The question here: at what biaxial strain in the (001) plane does the strain normal to the plane of ZrTaCo4Si4 (Cmmm) reach −0.53 %, within 0.10 %? We answer it with PET-MAD-S 1.6 calculations in UPET. In this set of calculations, runs are possible at -1.6, -0.8, +0.8 and +1.6 % and nowhere in between.

At −1.6 %, the first result is 1.08 %. The current value is too high. From physics, a crystal that is stretched in a plane usually gets thinner across it, so the search moves on to −0.8 %. The result is 0.52 %. Going by a straight line through the two latest runs, the target sits at about +0.70 %. We run at +0.8 % and obtain −0.48 %. This lands close enough to −0.53 %, and we stop.